# Adjusting strain along [001] under uniaxial stress to reach a set density for NbNO (P2_1/c)

Runs with PBE in GPAW 26.7.0 are used to locate the strain along [001] under uniaxial stress at which the density of NbNO (P2_1/c) equals 6.20 g/cm³, within 0.01 g/cm³. Available settings for the runs: -3, -1.5, 0, +1.5 and +3 %. No other values can be run.

First run at 0 %: 6.31 g/cm³. Current value: too high. Since stretching a crystal usually lowers its density, the next setting is +1.5 %. Result: 6.25 g/cm³.

The last two runs, joined by a straight line, put the target near +2.8 %. At +3 %, the nearest setting, the result is 6.20 g/cm³. The target was 6.20 g/cm³, and this result is within tolerance. Done.